The aim is to identify one of 15 crystals that contain silver with a longitudinal speed of sound of 5.84 km/s, accurate to 0.10 km/s, and MACE-MPA-0+D3(BJ) calculations in MACE 0.3.16 are carried out candidate by candidate. For all candidates the mean atomic mass is available in advance, as the following table shows.

\begin{tabular}{lrr}
\hline
candidate & structure & mean atomic mass (u) \\
\hline
InAgPt3O8 & R3m & 71.99 \\
TaAgN2 & R-3m & 79.21 \\
ScAgPt3O8 & R3m & 66.62 \\
MgAgPO4 & Cmcm & 32.45 \\
AlCd2AgTe4 & I-42m & 108.76 \\
ScAl2Ag3O6 & C2/m & 43.21 \\
Li2AgCl3 & Immm & 38.02 \\
InAgTeS & C2 & 95.59 \\
LiAgS & Cmcm & 48.96 \\
Mg2AlAgSe4 & I-42m & 62.42 \\
NaAl2AgSe4 & I-4 & 62.59 \\
Ca3Ag3As2P & P-62m & 69.41 \\
InAgTeS & P1 & 95.59 \\
LiAgCl2 & P4/mmm & 46.43 \\
NbAg3Te3Se & R3m & 109.79 \\
\hline
\end{tabular}

The choice of candidates was guided by earlier results for crystals that contain silver, in which a higher mean atomic mass is mostly accompanied by a lower longitudinal speed of sound. The first candidate is TaAgN2, whose longitudinal speed of sound comes out as 5.21 km/s. Because the last value is too low, NaAl2AgSe4 is chosen next for its lower mean atomic mass of 62.59 u, yielding 3.62 km/s. With NaAl2AgSe4 the search moves away from the target, which indicates that the mean atomic mass alone does not decide the outcome. Since the target is undershot, the next candidate is MgAgPO4, whose mean atomic mass is lower at 32.45 u, and it returns 5.87 km/s. The crystal thus satisfies the requirement, and the search concluded after three runs.